**Mean nearest-neighbour distance of Zr2CN (R-3m) as a function of biaxial strain in the (0001) plane**

This section finds the biaxial strain in the (0001) plane giving Zr2CN (R-3m) a mean nearest-neighbour distance of 2.3169 Å, within 0.0020 Å, using PBEsol calculations in VASP. The data set contains runs at 0, +1, +2 and +3 % and at no other settings.

The first run, at 0 %, gives 2.3054 Å. The current value is too low. Since stretching a crystal usually moves its atoms apart, the next setting is +2 %, which gives 2.3277 Å. Fitting a straight line to the last two results puts the target near +1.0 %. The run at +1 %, the closest available setting, gives 2.3165 Å. With 2.3165 Å at +1 %, the target of 2.3169 Å is met after three runs.